At which pressure does WSi2 (I4/mmm) reach a lattice parameter c of 7.802 Å, within 0.004 Å? I worked this out with PBEsol calculations in GPAW. Keep in mind that the calculations can only be done at 0, 2.5, 5 and 10 GPa.

The first run, at 0 GPa, gave 7.828 Å. With the current value too high, and given that pressure usually shortens the lattice parameters, the sensible next step was 5 GPa. It produced 7.783 Å. Drawing a straight line through the last two results puts the target near 2.9 GPa, so I went to the closest setting, 2.5 GPa, and got 7.805 Å. With that, the target of 7.802 Å is met within the tolerance, and the search is done.